The target is a minimum direct gap of 1.6 eV, with a tolerance of 0.1 eV. There are 9 crystals that contain molybdenum to choose from. Each minimum direct gap comes from a PBE calculation in GPAW 26.7.0. Geometries were taken from a PBE+D3(BJ) relaxation done beforehand.

The table below gives the known mean atomic mass of every candidate.

\begin{tabular}{lrr}
\hline
candidate & structure & mean atomic mass (u) \\
\hline
MoSe2 & P6\_3/mmc & 84.6 \\
MoTeSe & P-3m1 & 100.8 \\
MoSeS & R3m & 69.0 \\
Mo4SeS7 & Pm & 57.3 \\
WMoSe4 & C2/m & 99.3 \\
WMo3S8 & Pmm2 & 60.7 \\
Mo4Te2Se5S & Pm & 88.8 \\
WMoSe2S2 & P3m1 & 83.6 \\
MoSnTeO8 & P3m1 & 42.8 \\
\hline
\end{tabular}

Candidates are chosen with one trend in mind. In earlier results for crystals that contain molybdenum, those with a higher mean atomic mass mostly show a smaller minimum direct gap.

The search starts with MoTeSe. The result is 1.3 eV. This is too low. So a crystal with a lower mean atomic mass is next: MoSeS, with 69.0 u. It gives 1.6 eV. The result is within the tolerance of the target. This crystal is the answer, found after two runs.